This section describes a search among 12 crystals that contain germanium for an effective electron mass of 0.286 mₑ, allowing 0.030 mₑ. Candidates are calculated one at a time with PBE in VASP 6.6.1. For each candidate, the band gap is already known from earlier calculations, and we list it below.

| candidate | structure | band gap (eV) |
|---|---|---|
| In4GeO8 | C2/m | 0.90 |
| Si5Ge | P2/m | 0.54 |
| TiGe3O8 | Cmmm | 0.38 |
| ZrHfGe2O8 | P-4m2 | 0.97 |
| HfGeO4 | P2_1 | 4.49 |
| Si3GeO8 | P-4m2 | 4.63 |
| In2SiGeO7 | Cm | 2.24 |
| Si3Ge2O10 | C2 | 4.40 |
| PbGeO3 | R32 | 1.00 |
| SiGe4SnN8 | Pm | 1.70 |
| Mg2TiGeO6 | R3 | 3.17 |
| ScTaGe2O8 | I-4 | 3.39 |

To guide the choice, we rely on earlier results for crystals that contain germanium: in these, a larger band gap is mostly found together with a larger effective electron mass. Our first calculation is for Mg2TiGeO6, and the result is 1.367 mₑ. To bring the value down, the next candidate is TiGe3O8, with a smaller band gap, namely 0.38 eV. Its result is 0.211 mₑ. From a straight line through the two latest results, the target should be near a band gap of 0.56 eV. The nearest candidate left is Si5Ge, at 0.54 eV, with a result of 0.268 mₑ. This crystal therefore meets the target of 0.286 mₑ within the tolerance, and the search ends after three runs.